The task is to find, among 12 crystals that contain oxygen, one with an effective electron mass of 1.4 mₑ, within 0.1 mₑ. Candidates are calculated one by one with LDA in SIESTA 5.4.2.

Below are the candidates with their band gap, taken from earlier calculations.

| candidate | structure | band gap (eV) |
|---|---|---|
| BaSiO3 | cubic perovskite | 1.71 |
| NaTaO2 | P6_3/mmc | 1.50 |
| HfAl2PbO6 | P4/mmm | 2.18 |
| Mg2SiGeO6 | R3 | 4.59 |
| ZnGa2SiO6 | I4/m | 1.02 |
| MgZn2CdSn2O8 | C2/m | 0.48 |
| TaNbAl2O8 | Cm | 3.55 |
| BaSrZr2O6 | Pmm2 | 3.16 |
| HfSnO3 | R-3 | 2.05 |
| CO2 | P6_3/mmc | 4.79 |
| MgHfO3 | I4/mcm | 2.07 |
| MgZnO2 | I-42d | 2.15 |

Earlier work on crystals that contain oxygen links band gap to effective electron mass. A larger band gap mostly comes with a larger effective electron mass. The choice of candidates follows this.

The search begins with NaTaO2. The result is 1.2 mₑ. The result is below the target, so we pick a crystal with a larger band gap. This is HfSnO3, with 2.05 eV. It yields 1.0 mₑ. The result for HfSnO3 moved away from the target, against the rule of thumb. So the band gap is not all that counts. The search continues. Since the result is too low, the next choice is BaSrZr2O6, with a larger band gap of 3.16 eV. The calculation gives 0.5 mₑ. With BaSrZr2O6, the value went the wrong way. The band gap alone does not decide the outcome. We go on. Since the result is too low, the next choice is CO2, with a larger band gap of 4.79 eV. The calculation gives 1.4 mₑ. This is within the tolerance. The search is complete.